### Searching crystals of 5 elements for a crystal of given effective electron mass

Among 11 crystals of 5 elements, find one with an effective electron mass of 2.978 mₑ (tolerance 0.060 mₑ). Calculations: r2SCAN in VASP, one candidate per run.

Earlier calculations give the band gap of each candidate:

```json
[
  {"candidate": "LaYTaNbO8 (P2)", "band gap (eV)": 3.975},
  {"candidate": "ZrHfTiGeO8 (Pm)", "band gap (eV)": 3.882},
  {"candidate": "SrCaHfTiO6 (F-43m)", "band gap (eV)": 3.016},
  {"candidate": "Cs2CdSeSO6 (R3m)", "band gap (eV)": 3.820},
  {"candidate": "CdAg2SiSe2S2 (C2)", "band gap (eV)": 1.087},
  {"candidate": "KSrZrNbO6 (P4_2/mmc)", "band gap (eV)": 2.778},
  {"candidate": "Al4Cu4TeSe3S4 (P1)", "band gap (eV)": 1.735},
  {"candidate": "NaLiTaNbSe6 (Amm2)", "band gap (eV)": 1.041},
  {"candidate": "Mg4Ga2Ag2Se3S5 (P1)", "band gap (eV)": 2.371},
  {"candidate": "AlGaInBP4 (Pm)", "band gap (eV)": 0.914},
  {"candidate": "LuYSc2Ta4O16 (C2)", "band gap (eV)": 4.301}
]
```

The choice uses a trend from earlier results for crystals of 5 elements: where the band gap is larger, the effective electron mass is mostly larger too.

First candidate SrCaHfTiO6, result 0.660 mₑ. As the value fell short of the target, LaYTaNbO8, whose band gap is larger at 3.975 eV, was calculated next and gave 2.999 mₑ. That is the one, so no further candidates need to be checked.